Among 10 crystals of space group C2/m, one is to be found whose band gap equals 2.4 eV within a tolerance of 0.2 eV. The candidates are calculated one after another, with PBE+D3(BJ) in CP2K. The geometries were taken from an earlier relaxation carried out with PBEsol. The following table gives the known mean atomic mass of every candidate.

```
candidate,mean atomic mass (u)
Mg2P2O7,20.2
Cs2SiSe3,88.5
LiCu7O4,43.0
Ge3Sn,84.1
Zn2As2O7,35.7
Mg3CdH2F6,25.1
Al3Cu2,41.6
ZnAg,86.6
Hg6Si2O7,91.4
Mg3ZnO4,25.3
```

The selection is guided by earlier results for crystals of space group C2/m, in which a higher mean atomic mass mostly accompanies a smaller band gap. LiCu7O4 is calculated first. The result is 0.9 eV. The value lies below the target. A candidate with a lower mean atomic mass is therefore needed, and Mg3CdH2F6, with 25.1 u, is calculated, giving 5.1 eV. From a linear estimate based on the last two results, the target should be met at a mean atomic mass near 36.6 u. The closest candidate left is Zn2As2O7, with 35.7 u, for which 1.9 eV is obtained. Since the result falls short of the target, the next candidate should have a lower mean atomic mass. Mg3ZnO4 is chosen (25.3 u), and 3.2 eV is obtained. On the basis of the results obtained and the rule used to guide the search, the required crystal is expected to have a mean atomic mass between 25.3 u and 35.7 u. None of the candidates not yet calculated falls within this interval. The closest value found is that of Zn2As2O7, 1.9 eV, and the search is therefore ended after four runs.